Search over the biaxial strain in the (110) plane for a specified volume per atom in Ba2RuO4 (I4/mmm)

At what biaxial strain in the (110) plane does the volume per atom of Ba2RuO4 (I4/mmm) reach 15.371 Å³, to within 0.050 Å³? This is answered with a series of PBE calculations in VASP 6.6.1. Calculations can be carried out only at -1.5, 0, +1.5 and +3 %, so any answer is restricted to these settings.

At 0 %, the initial run yields 15.707 Å³. At this point the result is too high. It is known that stretching a crystal usually gives it more volume, so the search moves to -1.5 %, obtaining 15.388 Å³. This lies within the tolerance, so the search ends.